Using r2SCAN in VASP 6.6.1, we look for the biaxial strain in the (100) plane at which the in-plane stress of AlCu2Ag2 (Immm) comes to -3.710 GPa, with a tolerance of 0.400 GPa. We can only run the calculations at -2.4, -1.2, +1.2 and +2.4 %.

We begin with a run at +1.2 %, which gives 1.801 GPa. The current value is too high, and more stretching needs more tensile stress. The next setting is therefore -2.4 %. It returns -3.647 GPa. Since the value is within the tolerance, the search ends.